This search asks which pressure gives GeSnO4 (Cmmm) a minimum direct gap of 1.305 eV, to within 0.020 eV. Each step is an LDA (VWN) calculation in FLEUR MaX-R8.1. All calculations start from crystal structures that PBEsol has already relaxed. We can compute the crystal only at 0, 2.5, 5 and 7.5 GPa.

The first run, at 0 GPa, gives 0.925 eV. The search starts at an extreme setting, and the value there is too low. That leaves only one direction to go. Setting 5 GPa comes next and yields 1.176 eV. A linear estimate from the last two results points to about 7.6 GPa. We run the closest setting, 7.5 GPa, and get 1.296 eV. This one is within the tolerance, and the search finishes.